Setting the transverse strain of CeO2 (fluorite) by means of strain along [111] under uniaxial stress

At which strain along [111] under uniaxial stress does the transverse strain of CeO2 (fluorite) come to 0.84 %, within 0.08 %? The search answers this with SevenNet-0 calculations in SevenNet. Calculations are available only at -2, -1, +1 and +2 %.

At -1 %, the first run gives 0.39 %. A result that is too low calls for a change of setting. The change is chosen because a crystal that is stretched in one direction usually shrinks across it. -2 % is taken next. It yields 0.79 %. The target of 0.84 % is reached within the tolerance. The search ends after two runs.